Crystals that contain zirconium with a chosen mean nearest-neighbour distance

Among 14 crystals that contain zirconium, one is wanted with a mean nearest-neighbour distance of 3.1232 Å, give or take 0.0300 Å. The mean nearest-neighbour distance comes from PBEsol calculations in VASP, run for one candidate at a time.

The mean atomic mass of each candidate is already known and listed below.

| candidate | mean atomic mass (u) |
|---|---|
| ZrVW (Imma) | 109 |
| ZrHf2Ti2N5 (R3m) | 61 |
| ZrHfNb2O8 (Pm) | 49 |
| Zr3MoSi2 (Fmm2) | 71 |
| CaZrB4C4 (P4/m) | 22 |
| ZrNb3C2N2 (Pm) | 53 |
| Zr3Nb2N5 (R-3m) | 53 |
| ZrPb (CsCl type) | 149 |
| Zr2Ti3MoN6 (Cm) | 42 |
| ZrNbB4 (Pmmm) | 38 |
| Zr3NbMo2N6 (Cm) | 54 |
| ZrGa5Co (P4/mmm) | 71 |
| Ba4Zr2SnPbO12 (I4/mmm) | 62 |
| ZrMoCN (R3m) | 53 |

Among crystals that contain zirconium, a higher mean atomic mass has mostly gone with a larger mean nearest-neighbour distance in earlier results. That is a useful guide for picking the next candidate. A first calculation for ZrGa5Co yields a mean nearest-neighbour distance of 2.5384 Å. The value falls short, so the search turns to ZrVW, whose mean atomic mass is higher at 109 u. Its result is 2.7684 Å. That is too low, so the next candidate has a higher mean atomic mass: ZrPb, with 149 u. It gives 3.1051 Å. The result falls within the tolerance, so this crystal is the answer and no more candidates need checking.